Biaxial strain in the (001) plane and the in-plane stress of W3MoTeSe7 (Pm)

The target was an in-plane stress of 5.65 GPa, within 0.60 GPa, for W3MoTeSe7 (Pm), to be reached by choosing the biaxial strain in the (001) plane. The calculations were done with MACE-MPA-0+D3(BJ) in MACE. Only -3, -1.5, +1.5 and +3 % were available as settings for the runs.

The search began at −1.5 %, which gave −3.46 GPa. The value so far was too low. Since more stretching needs more tensile stress, the next run used +3 %, which gave 5.76 GPa. The result matched the target of 5.65 GPa within the tolerance, and no further runs were made.